This search concerned the share of Br replaced by Cl needed for CsPbBr3 (cubic perovskite) to reach a formation energy of −1.755 eV/atom, within 0.008 eV/atom. The formation energy was calculated with r2SCAN, using VASP. Runs could be performed only at 0, 33.3, 66.7 and 100 %.

A first run was made at 33.3 % and gave −1.644 eV/atom.

Too high a value had been obtained, and with only one run the direction was unclear. At 0 %, the second run gave −1.592 eV/atom.

The change had been in the wrong direction, so 66.7 %, on the opposite side, was tried next and gave −1.697 eV/atom.

Since the last step had not gone far enough, the search continued in the same direction to 100 %, which gave −1.753 eV/atom.

The search was therefore finished, having reached −1.755 eV/atom within the tolerance.